The question for Ga4CdSb4Se (R3m) is which biaxial strain in the (0001) plane gives a mean nearest-neighbour distance of 2.6102 Å within 0.0020 Å. Runs with r2SCAN in VASP 6.6.1 settle it. Only the settings -1.6, -0.8, 0, +0.8 and +1.6 % can be computed, and the search is restricted to them.

At -0.8 %, the first result is 2.6050 Å.

Setting 0 % is tried next and gives 2.6161 Å. The choice follows from the last result being too low, since stretching a crystal usually moves its atoms apart. The search ends without a match. Settings -0.8 % and 0 % are neighbours, and their results enclose 2.6102 Å, yet both fall outside the tolerance. Closest is -0.8 % at 2.6050 Å. Linear interpolation puts the target near -0.43 %.